Which of the crystals with the zinc-blende structure meets a target lattice parameter a

This search looks for a lattice parameter a of 5.65 Å, within 0.07 Å, among 11 crystals with the zinc-blende structure, calculating one candidate at a time with RPBE in VASP. The candidates and their known mean atomic masses:

| candidate | mean atomic mass (u) |
|---|---|
| TiC | 29.9 |
| GaAs | 72.3 |
| AlSb | 74.4 |
| GaN | 41.9 |
| InSb | 118.3 |
| AlP | 29.0 |
| SiGe | 50.4 |
| GaSb | 95.7 |
| SiC | 20.0 |
| SnC | 65.4 |
| PtGe | 133.9 |

Among crystals with the zinc-blende structure, earlier results link a higher mean atomic mass to a larger lattice parameter a in most cases. The search uses this. The first candidate is GaN, with a lattice parameter a of 4.58 Å. A higher mean atomic mass should raise the result, so GaSb (95.7 u) follows and gives 6.29 Å. The last two results, joined by a straight line, place the target at a mean atomic mass of about 75.6 u. AlSb, at 74.4 u, is nearest and gives 6.28 Å. Too high, so the search moves to a lower mean atomic mass and takes SiGe (50.4 u), which yields 5.65 Å. This crystal fits the target, and no further candidates are needed.